For ZrHf3CN (Amm2), the density of states near the Fermi level should reach 0.62 states/eV per atom, give or take 0.02 states/eV per atom. The setting varied is the thickness of a film with (010) faces, and each run uses PBE in SIESTA. The structures used here come from an earlier relaxation with PBEsol. Runs are available only at the following settings: 3.8, 7.5, 11.3 and 15.1 Å.

A first run at 7.5 Å yields 0.83 states/eV per atom.
The value is above the target, and a single run cannot tell the direction. A second run at 3.8 Å gives 0.94 states/eV per atom.
Wrong direction. Switching to the other side, the run at 11.3 Å gives 0.73 states/eV per atom.
Going the same way a bit further, the run at 15.1 Å gives 0.62 states/eV per atom.
That is within the tolerance of the target, so the search ends after four runs in total.